Among 10 crystals of two elements, one with an elastic constant C33 of 225.2 GPa (tolerance 4.0 GPa) is sought. Candidates are calculated one after the other with MEAM in LAMMPS. The table below gives the mean nearest-neighbour distance of the candidates, as obtained in earlier calculations.

<table>
<tr><th>candidate</th><th>structure</th><th>mean nearest-neighbour distance (Å)</th></tr>
<tr><td>Mn3Fe13</td><td>P4/mmm</td><td>2.485</td></tr>
<tr><td>FePd</td><td>P3m1</td><td>2.599</td></tr>
<tr><td>Co5Pd</td><td>P4/mmm</td><td>2.513</td></tr>
<tr><td>Co2Cu</td><td>I4/mmm</td><td>2.502</td></tr>
<tr><td>AlNi</td><td>R-3m</td><td>2.532</td></tr>
<tr><td>CoCu2</td><td>I4/mmm</td><td>2.545</td></tr>
<tr><td>V4Pd5</td><td>I4/mmm</td><td>2.701</td></tr>
<tr><td>CoCu</td><td>P4/nmm</td><td>2.518</td></tr>
<tr><td>Fe4Co3</td><td>R3</td><td>2.488</td></tr>
<tr><td>Cu4Pd</td><td>I4/m</td><td>2.559</td></tr>
</table>

The choice of candidates is guided by earlier results for crystals of two elements, in which a larger mean nearest-neighbour distance mostly came with a lower elastic constant C33.

For AlNi, the first crystal calculated, the result is 217.8 GPa.

To bring the value up, we go to a smaller mean nearest-neighbour distance. The candidate CoCu, at 2.518 Å, gives 223.3 GPa.

Since this is within the tolerance of the target, no further crystals need to be examined.